**Locating the thickness of a film with (110) faces that yields a desired ionisation energy for RbAu (CsCl type)**

Using the unnamed code with PBE, we search for the thickness of a film with (110) faces that brings the ionisation energy of RbAu (CsCl type) to 3.568 eV within 0.005 eV. Runs can be carried out only at 8.9, 11.9, 14.8 and 17.8 Å, with no intermediate settings.

At 8.9 Å, the initial calculation yields 3.738 eV. The first run used a setting at one end of the available range and gave a value above the target, so only settings on one side remain. The next run, at 11.9 Å, gives 3.581 eV. Right direction, insufficient step: we continue to 14.8 Å and obtain 3.568 eV. No further adjustment is required, as this result meets the tolerance.

For reference, each run is listed below in order of execution.

| thickness (Å) | ionisation energy (eV) |
|---|---|
| 8.9 | 3.738 |
| 11.9 | 3.581 |
| 14.8 | 3.568 |